The question is which of 9 crystals of two elements has a band gap of 3.13 eV, within 0.20 eV. I answer it by calculating the candidates one after another with M06-SX in VASP 6.6.1. All structures were relaxed beforehand with PBEsol, and I kept them fixed for the calculations reported here.

For every candidate I already have the mean atomic mass, given in this table.

| candidate | structure | mean atomic mass (u) |
|---|---|---|
| Al2Te3 | I4_1md | 87.4 |
| ZnO | rock salt | 40.7 |
| FeNi | P4/mmm | 57.3 |
| HgTe | zinc blende | 164.1 |
| HgS | zinc blende | 116.3 |
| In2Te3 | I4_1md | 122.5 |
| In2O3 | R-3c | 55.5 |
| Lu2O3 | R-3c | 79.6 |
| Ga2O3 | R-3c | 37.5 |

Earlier results for crystals of two elements show that those with a higher mean atomic mass mostly have a smaller band gap, and I used this to guide my choice.

The first calculation, for HgS, gives 0.62 eV. The value is below the target. I therefore chose FeNi, with its lower mean atomic mass of 57.3 u, and got 0.00 eV. The result for FeNi moved away from the target, against the rule of thumb, so the mean atomic mass is not all that counts. I continue the search. Since the result is too low, I moved to Ga2O3, whose mean atomic mass is lower at 37.5 u. The result is 5.04 eV. Drawing a straight line through the two latest results suggests a mean atomic mass of roughly 45.0 u. The closest remaining crystal is ZnO, at 40.7 u, which yields 3.03 eV. This crystal is the one that matches the target of 3.13 eV, so the search is complete.